## Matching a wanted lattice parameter a within a set of crystals of space group P4/nbm

Target: a lattice parameter a of 5.8332 Å, with a tolerance of 0.0600 Å. Candidates: 11 crystals of space group P4/nbm. Each is calculated in turn with MACE-MPA-0 in MACE 0.3.16.

The mean atomic masses of all candidates are available beforehand and listed here:

```
candidate  mean atomic mass (u)
AuBi4                    206.58
PtSi4                     61.48
PtGe4                     97.12
SnCO4                     32.45
BaSrHf2O6                 67.79
SrHf2PbO6                 74.78
ZrTiO4                    33.85
CsErS4                    71.40
PtSn4                    133.98
YNbO4                     40.97
ZrHfSe4                   97.60
```

For crystals of space group P4/nbm, earlier results show that the lattice parameter a is mostly larger where the mean atomic mass is higher. We let this guide the search.

For YNbO4, the first crystal calculated, the lattice parameter a is 5.4406 Å. The result is below the target, which points to a crystal with a higher mean atomic mass. For SrHf2PbO6, with a mean atomic mass of 74.78 u, the value obtained is 5.8000 Å. This is the crystal we were looking for, so the search ends here.